The target is a maximum zone-centre phonon frequency without LO shift of 821.76 cm⁻¹ for LaAlO3 (R-3c), with a tolerance of 3.00 cm⁻¹. Runs with PBEsol in VASP 6.6.1 are made at different values of the pressure until it is met. The accessible settings are limited to 0, 3, 6, 9 and 12 GPa.

A first run at 0 GPa gives 754.98 cm⁻¹. The first run used an extreme setting, and its value was too low. Only settings on one side therefore remain. The next run uses 6 GPa. It gives 790.38 cm⁻¹. A linear estimate from the last two results points to about 11.3 GPa. The closest setting that can be used is 12 GPa. It yields 822.62 cm⁻¹. This meets the target of 821.76 cm⁻¹ within the tolerance. Three runs were needed in total.